Selecting one of the crystals that contain oxygen by its band gap

Our task is to find, among 8 crystals that contain oxygen, a crystal whose band gap equals 2.514 eV within 0.100 eV. Calculations with PBE+D3(BJ) in VASP 6.6.1 are carried out for one candidate at a time. It should be mentioned that the crystal structures had been relaxed with r2SCAN before these values were calculated. The known values of the mean atomic mass for the candidates are given in the following table.

```
candidate	mean atomic mass (u)
SrBiIO2 (Cmcm)	91.1
MgZn2CdSi2O8 (C2/m)	32.3
In4Te5O (Cm)	111.3
MgZnSiO4 (Imma)	26.0
Ba6GaBiO2 (P4/mmm)	113.5
MgSiO3 (P2_1/c)	20.1
MgGa2O4 (Imma)	32.5
LaLuAl2O6 (P-3m1)	46.4
```

Since earlier results for crystals that contain oxygen show that a higher mean atomic mass mostly accompanies a smaller band gap, we let the mean atomic mass guide the choice.

The search starts at MgSiO3, whose calculated band gap is 4.889 eV. Since the value is too high, the next candidate should have a higher mean atomic mass. We choose SrBiIO2 (91.1 u), which gives 2.879 eV. Assuming a straight-line relation between the last two results, we arrive at a mean atomic mass of about 104.0 u. Taking In4Te5O, at 111.3 u the nearest remaining, we find 0.657 eV. The closest result of the search was 2.879 eV, obtained for SrBiIO2. It does not complete the exercise, however. The rule applied throughout, combined with the results so far, confines the wanted mean atomic mass to the interval from 91.1 u to 111.3 u, and no untried candidate has a value there. After three runs, the search is ended without a crystal being found.